**Finding the pressure that gives CaZrO3 (cubic perovskite) a desired lattice parameter a**

We next determine the pressure that gives CaZrO3 (cubic perovskite) a lattice parameter a of 4.0843 Å, within 0.0020 Å, through a series of PET-OMAD-S calculations in UPET 0.3.1. Runs are available at 0, 1.5, 3 and 6 GPa and at no other settings.

Our first calculation was done at 0 GPa. It yields 4.0952 Å.

The value so far is too high. Since pressure usually shortens the lattice parameters, the next run moved to 1.5 GPa, which gave 4.0829 Å.

This is close enough to 4.0843 Å to satisfy the tolerance, and the search stops at this point.

For exactly 4.0843 Å, interpolating between the runs gives a setting of about 1.33 GPa.